# Search for the pressure that gives Ba2TaFeO6 (P4/mmm) the wanted lattice parameter c

For Ba2TaFeO6 (P4/mmm), the pressure was sought at which the calculated lattice parameter c equals 8.2685 Å within 0.0200 Å. All runs used PBEsol in VASP. Only the settings 0, 3, 6, 9 and 12 GPa were accessible in the calculations.

Starting at 12 GPa, the calculation yields 7.8925 Å. Because pressure usually shortens the lattice parameters, a result that is too low points to 9 GPa as the next setting. That run gives 7.9822 Å. A straight line through the last two runs reaches the target at about -0.6 GPa. The nearest available setting is 0 GPa, which gives 8.2784 Å. With this value inside the tolerance, the search is complete.

Below, the complete set of runs described in this section is given in the sequence in which they were made.

```
pressure (GPa)   c (Å)
12              7.8925
9               7.9822
0               8.2784
```